It was to be found at which biaxial strain in its plane the band gap of SnSeS (single layer) comes to 1.069 eV, within 0.010 eV. For this, calculations were run with revPBE in FLEUR. The calculations were done on structures that had previously been relaxed with PBEsol. Only 0, +1, +2 and +3 % are available as settings for these runs.

A first run was made at +3 % and gave 1.206 eV.

Since the first run already used an extreme setting and its value came out too high, the search could only continue in one direction. The next run was made at +1 %, which gave 1.100 eV.

A linear estimate from the last two runs puts the target at about +0.4 %, so the nearest setting available, 0 %, was used next. It gave 1.033 eV.

The target of 1.069 eV could not be met within the tolerance. It falls between the results for 0 % and +1 %, two neighbouring settings, and of these +1 % is closer, with 1.100 eV. Interpolating linearly between the two results places the target at about +0.5 %.